Using FLEUR MaX-R8.1 with PBE, we look for the biaxial strain in the (0001) plane at which the minimum direct gap of ScGaInN3 (P3m1) comes to 1.829 eV, to within 0.010 eV. Relaxation of the structures had been done with PBEsol ahead of these runs. Runs are possible only at 0, +0.75, +1.5 and +2.25 %.

At +1.5 %, the first run gives 1.734 eV. That is too low, and one run does not show which way to go, so a second run follows at 0 %. It gives 1.825 eV. This falls within the tolerance, so the search for 1.829 eV ends with two runs.